# Finding the biaxial strain in the (001) plane that gives FeHO2 (Pnma) a chosen maximum atomic spin moment

Calculations with PBE in Quantum ESPRESSO locate the biaxial strain in the (001) plane at which the maximum atomic spin moment of FeHO2 (Pnma) comes to 3.64 μB, accepting a deviation of 0.02 μB. We compute this quantity only at -0.75, 0, +0.75 and +1.5 %.

Starting at 0 %, we obtain a value of 3.53 μB. This is too low, and a single run does not show which way to go, so we add a second run at +0.75 %, which gives 3.64 μB. With this value inside the tolerance around the target of 3.64 μB, the search concludes.